Screening of crystals that contain germanium for a given density

Calculations with PET-OMat-S in UPET were used to find which of 15 crystals that contain germanium has a density of 6.85 g/cm³, within 0.30 g/cm³. We calculated one candidate at a time. Each candidate is listed below with its known mean atomic mass.

| candidate | structure | mean atomic mass (u) |
|---|---|---|
| NbSi5Ge3C3 | P3m1 | 40.60 |
| Sc2Ge3Te3Se3 | C2/m | 84.32 |
| GeSn3C2 | Cm | 75.46 |
| Si3Ge4Sn | Pmm2 | 61.69 |
| Hf3TaSiGe | Ama2 | 136.19 |
| SiGe | P-6m2 | 50.36 |
| W2SiGe3 | Amm2 | 102.28 |
| ZrFe2Ge2 | I4/mmm | 69.63 |
| V5Ge3 | I4/mcm | 59.08 |
| Mn3Fe3Ge2 | Pmmm | 59.70 |
| TiTaSiGe | Pmn2_1 | 82.38 |
| GeO2 | P1 | 34.88 |
| Cd2Ge2Bi3P | C2 | 128.50 |
| Si3GeSn2 | P3m1 | 65.72 |
| Pt2SiGe | Pmc2_1 | 122.72 |

Earlier results for crystals that contain germanium show that those with a higher mean atomic mass mostly have a higher density. This trend guides the choice of candidates. We started with SiGe, which gave 3.80 g/cm³. The value was too low. The next candidate, TiTaSiGe, has a higher mean atomic mass of 82.38 u, and it gave 8.42 g/cm³. A straight line through the last two results puts the target at a mean atomic mass of about 71.50 u. Of the remaining candidates, ZrFe2Ge2 comes nearest, at 69.63 u, and it gave 7.72 g/cm³. Drawing a straight line through the last two results gives a mean atomic mass of about 53.78 u for the target. We chose V5Ge3, at 59.08 u, and obtained 7.04 g/cm³. It is therefore the crystal that was looked for. The search required four runs.